Using r2SCAN in VASP, the effective hole mass of 15 crystals that contain antimony is calculated one at a time until one comes to 0.63 mₑ, within 0.02 mₑ. The crystal structures were relaxed beforehand with a different method, rev-vdW-DF2.

For reference, these are the band gaps of the candidates, known from earlier calculations:

| candidate | structure | band gap (eV) |
|---|---|---|
| ScGeSb3Te7 | P3m1 | 0.4 |
| GeBi2Sb2Te7 | P3m1 | 0.4 |
| FeSbO3 | P4mm | 1.1 |
| ScGe2SbTe5 | P3m1 | 0.4 |
| GeBi2Sb2Te7 | P-3m1 | 0.4 |
| YGeSb3Te7 | P3m1 | 0.5 |
| GeBi3SbTe7 | P3m1 | 0.5 |
| SnBiSbTe4 | R3m | 0.4 |
| GeBi2Sb2S7 | P3m1 | 0.7 |
| AlSbO3 | P4mm | 1.4 |
| ScGe2SbSe5 | P3m1 | 0.7 |
| GeSb2Te3S | R3m | 0.4 |
| ScSbO3 | P4mm | 0.8 |
| HgSbI2N | Amm2 | 1.5 |
| GeBi3SbSe7 | P3m1 | 0.4 |

The choice was guided by earlier results for crystals that contain antimony, where those with a larger band gap mostly had a larger effective hole mass.

The first candidate was ScGe2SbTe5, with an effective hole mass of 0.08 mₑ. The value is too low, so the next choice was FeSbO3, whose band gap is larger at 1.1 eV. It came out at 0.64 mₑ. Since that is close enough to 0.63 mₑ, this crystal is the one the search was meant to find, and the search ends after two runs.